The question was at which biaxial strain in its plane the band gap of Sn2Pb2I7Br (single layer) reaches 2.045 eV, to within 0.010 eV. I've tried to answer it with PBE calculations in GPAW. We can run at 0, +1, +2 and +4 %, but not at anything in between or beyond those.

The first run, at +1 %, gave 2.065 eV. That is above the target. To see which way the value moves, a second run was needed, and at 0 % it gave 2.115 eV. The value moved away from the target, so I went back the other way to +4 % and got 1.928 eV. Since the target falls between what +1 % and +4 % gave, I did a run at +2 %, which lies between the two, and got 2.015 eV. So the search ends without a match. The target, 2.045 eV, falls between the results for the neighbouring settings +1 % and +2 %, and neither is within the tolerance. The closest result is 2.065 eV, for +1 %. On a straight line between the two, the target would be met at about +1.4 %.